Using PBEsol in VASP, we look for the biaxial strain in the (0001) plane at which Zn3Hg3SeS5 (P3m1) has an in-plane stress of 0.90 GPa, give or take 0.20 GPa. In this workflow the setting can take the values -2, -1, +1 and +2 % and nothing in between.

Our first setting is -2 %. The result is -2.09 GPa. So far the result is too low, and more stretching needs more tensile stress. The search therefore moves to -1 %, on the side that corrects this, and obtains -1.03 GPa. Fitting a straight line to the last two runs places the target at about +0.8 %. We take +1 %, the nearest available setting, which yields 0.99 GPa. With that, the target is reached within the tolerance and the workflow stops.

The table below lists every run described above, in the order in which it was made.

| strain (%) | in-plane stress (GPa) |
|---|---|
| -2 | -2.09 |
| -1 | -1.03 |
| 1 | 0.99 |